Searching crystals of three elements for a wanted band gap

Here we search 13 crystals of three elements for a band gap of 2.934 eV. The tolerance is 0.100 eV. We calculate one candidate after the other with HSE06 in the unnamed plane-wave code. We did not relax the structures with the same method. That step was done with PBEsol.

The table below gives the known mean atomic mass of each candidate.

```
candidate  structure  mean atomic mass (u)
Sr2MoO4       I4/mmm                  47.9
MnNiGe      P6_3/mmc                  62.1
GeSn3O8         Cmmm                  46.4
Al2GaSb3        P3m1                  81.5
Mg6As3P         R-3m                  40.2
CsNa3S2         C2/m                  44.3
ScInO3      P6_3/mmc                  41.6
ZnCd3Te4       P-43m                 114.1
GaInS2        Pmn2_1                  62.2
Zr3Si3Sb8        P-6                  95.1
Ni2PBr         P-6m2                  57.1
GaCuTe2       P4/mmm                  97.1
TiMnO4        Pmn2_1                  27.8
```

To choose, we use what earlier results show for crystals of three elements. Those with a higher mean atomic mass mostly have a smaller band gap. First up is Sr2MoO4, with a band gap of 0.000 eV. Too low. The next candidate should have a lower mean atomic mass. We choose TiMnO4, whose mean atomic mass is 27.8 u, and get 2.925 eV. It meets the target within the tolerance. We have found our crystal.